The task is to find which of 10 crystals of space group R-3 has a density of 5.2 g/cm³, within 0.1 g/cm³. We calculate the density one candidate at a time with PBEsol in Quantum ESPRESSO 7.5.

The following table gives the mean atomic mass of every candidate.

| candidate | mean atomic mass (u) |
|---|---|
| La2AlInO6 | 51.6 |
| BaLa2FeO6 | 56.7 |
| MgGeO3 | 29.0 |
| SrLa2FeO6 | 51.7 |
| Sr2ScBiO6 | 52.5 |
| LaY3O6 | 50.2 |
| Pd3PtAs8 | 92.8 |
| CaLa2FeO6 | 47.0 |
| VAuO3 | 59.2 |
| FeCo3S8 | 40.8 |

The choice draws on earlier results for crystals of space group R-3: where the mean atomic mass is higher, the density is mostly higher as well.

The first candidate is CaLa2FeO6, with a density of 6.2 g/cm³.

That is too high, so the next candidate has a lower mean atomic mass: MgGeO3, at 29.0 u. It gives 4.9 g/cm³.

A linear estimate places the target at about 33.2 u in mean atomic mass, so we run FeCo3S8, whose mean atomic mass of 40.8 u is nearest. The result is 5.2 g/cm³.

This crystal satisfies the target of 5.2 g/cm³ within the tolerance, and the search closes after three runs.